For AgSbS2 (C2/c), the biaxial strain in the (100) plane is varied until the strain normal to the plane is 2.638 % within 0.200 %. All runs use r2SCAN in VASP. The available settings are limited to -2.4, -1.2, +1.2 and +2.4 %.

First run at +1.2 %: -1.052 %. The value so far is too low. Since a crystal that is stretched in a plane usually gets thinner across it, the next run uses -1.2 %, which gives 1.262 %. A straight line through the last two runs reaches the target at about -2.6 %. The nearest available setting, -2.4 %, gives 2.626 %. This is within the tolerance. The search is complete after three runs.